Calculations with PBE in VASP determine which strain along [010] under uniaxial stress brings the transverse strain of LiAuTe (Fddd) to 1.1 %, within 0.1 %. For this search, runs are limited to -3, -1.5, +1.5 and +3 %.

The first run, at +1.5 %, gives −0.6 %. The current value is too low. Since a crystal that is stretched in one direction usually shrinks across it, the next run moves to −3 %, which gives 1.4 %.

The target lies between the results at −3 % and +1.5 %, so the next run is at −1.5 %, between them. It gives 0.7 %. No available setting meets the target. The neighbouring settings −3 % and −1.5 % give results on either side of 1.1 %, both outside the tolerance. Closest is −3 %, with 1.4 %. Linear interpolation between the two places the target at about −2.4 %.